Using r2SCAN+rVV10 in VASP 6.6.1, we looked for the biaxial strain in the (010) plane at which the minimum direct gap of WMo3Te8 (Pmm2) comes to 0.827 eV, allowing a deviation of 0.006 eV. Each structure was first relaxed with rev-vdW-DF2, and these calculations started from the result. The available runs are restricted to -1.6, -0.8, 0, +0.8 and +1.6 %, and intermediate settings were not computed.

The search began at 0 %, where the value is 0.904 eV. The value is above the target, but a single run gives no direction, so we tried -1.6 % next and obtained 0.828 eV. With this the target of 0.827 eV is met within the tolerance, and the search is complete.